# How to screen crystals of space group P2_1/m that contain sulfur for a target minimum direct gap

Here we look for a crystal with a minimum direct gap of 1.099 eV, within 0.100 eV, among 8 crystals of space group P2_1/m that contain sulfur. One candidate at a time is calculated with r2SCAN using VASP.

Here is the volume per atom of every candidate, taken from earlier calculations:

```
candidate  volume per atom (Å³)
SrSO3                    14.137
BaCSNCl                  23.467
TaNbS5                   28.958
HfTiS4                   18.883
PbSO3                    14.699
TaVS5                    27.344
NaHS                     16.845
KLaSiS4                  26.014
```

For crystals of space group P2_1/m that contain sulfur, earlier results show a common pattern: when the volume per atom is larger, the minimum direct gap is mostly smaller. Let's use that to pick candidates.

1. To start, we calculate BaCSNCl and obtain 4.642 eV.
2. Because the result is too high, we choose TaVS5, whose volume per atom of 27.344 Å³ is larger. Its result is 1.078 eV.

That value is close enough to the target of 1.099 eV, and this crystal is the one the search was after. It took two runs.